Finding a crystal with the right maximum zone-centre phonon frequency without LO shift among crystals of space group P-31m

Our goal is to find, among 14 crystals of space group P-31m, a crystal with a maximum zone-centre phonon frequency without LO shift of 244.06 cm⁻¹, to within 20.00 cm⁻¹. The maximum zone-centre phonon frequency without LO shift is calculated with PET-OMat-S in UPET, one candidate at a time.

Earlier calculations give us the mean nearest-neighbour distance of every candidate, as listed here:

\begin{tabular}{lr}
\hline
candidate & mean nearest-neighbour distance (Å) \\
\hline
PdAs2O6 & 1.914 \\
Zr10Pb7 & 2.960 \\
TiW5N6 & 2.186 \\
CuAuSn2 & 2.737 \\
FeCo8Ni3 & 2.480 \\
CaIr2O6 & 2.028 \\
La2MoO6 & 2.060 \\
Nb6C5N & 2.244 \\
Pd2Pt7 & 2.790 \\
Pd2Ir7 & 2.709 \\
Fe2Ir7 & 2.656 \\
Zr10Al7 & 2.844 \\
SrAs2O6 & 1.945 \\
CdAs2O6 & 1.921 \\
\hline
\end{tabular}

For crystals of space group P-31m, earlier results suggest that a larger mean nearest-neighbour distance mostly goes with a lower maximum zone-centre phonon frequency without LO shift. That tells us which candidate to try. We begin with Pd2Ir7. The calculation gives 196.88 cm⁻¹. As the result falls short of the target, Fe2Ir7, with a smaller mean nearest-neighbour distance of 2.656 Å, is calculated next and gives 234.80 cm⁻¹. This is the one, so we stop the search here.